# Searching films that contain nitrogen for a chosen electron affinity

This search goes through 9 films that contain nitrogen to find an electron affinity of 4.36 eV, within 0.10 eV. One candidate is calculated at a time, using HSE06@PBE in GPAW 26.7.0. The crystal structures were relaxed beforehand with PBEsol. For each candidate, the band gap is already known from previous calculations. The table lists these values.

| candidate | crystal structure | film | band gap (eV) |
|---|---|---|---|
| Al2B3N5(100) | C2 | 9.4 Å | 4.9 |
| NaSi2N3(110) | Cmc2_1 | 4.8 Å | 3.9 |
| Zr3Si3H2N6F4(010) | – | 7 Å, H at the surface | 4.0 |
| BC2N(110) | P222_1 | 7.7 Å | 1.3 |
| Al3P2N(110) | – | 12 Å, N at the surface | 1.3 |
| AlGaInN3(11-20) | P3m1 | 8.1 Å | 2.0 |
| GaIn2N3(110) | – | 11 Å, Ga at the surface | 0.9 |
| LiMgN(101) | P4_2/mmc | 11.5 Å | 2.2 |
| Li2ZrN2(10-11) | P-3m1 | 10.0 Å | 2.4 |

For films that contain nitrogen, earlier results show that the electron affinity is mostly smaller where the band gap is larger. This helps in choosing which candidate to try.

The first calculation, for Zr3Si3H2N6F4(010), gives 2.43 eV.

The value lies below the target, so the next candidate needs a smaller band gap. LiMgN(101), with 2.2 eV, gives 1.81 eV.

This is against the rule of thumb: LiMgN(101) lies further from the target. Other factors besides the band gap matter. The search continues. Since the value is too low, GaIn2N3(110) is chosen next for its smaller band gap, 0.9 eV. It gives 5.35 eV.

The value lies above the target, so the next candidate needs a larger band gap. BC2N(110), with 1.3 eV, gives 4.33 eV.

This crystal meets the target, which ends the search after four runs.